### Screening crystals of space group Imm2 by minimum direct gap

Which of 14 crystals of space group Imm2 has a minimum direct gap of 0.665 eV, within 0.100 eV? We calculate the minimum direct gap with r2SCAN in VASP 6.6.1, one candidate at a time. The geometries are those relaxed beforehand with PBEsol. Already known for each candidate is the mean atomic mass, listed here:

```
candidate    mean atomic mass (u)
SiGe4Sn                        73
Al2Ga3Sb3P2                    69
SrSc2TiO6                      32
Cd3Se2S                        88
BaZrAl2O6                      38
BaCaZr2O6                      46
Cd4HgTe3Se2                   119
Hf2SeS3                        89
AlB2AsP2                       31
P3N5                           20
GaIn4Sb5                      114
In3Sb2P                       103
AlGa2Sb3                       89
Zn3SnO4                        47
```

Earlier results on crystals of space group Imm2 guide the selection. Where the mean atomic mass is higher, the minimum direct gap is mostly smaller. We start with BaCaZr2O6. Its minimum direct gap comes out as 4.303 eV. That is too high, so the next candidate has a higher mean atomic mass: Cd4HgTe3Se2, at 119 u. It gives 0.617 eV. The result matches the target of 0.665 eV within the tolerance. This is the crystal the search looks for.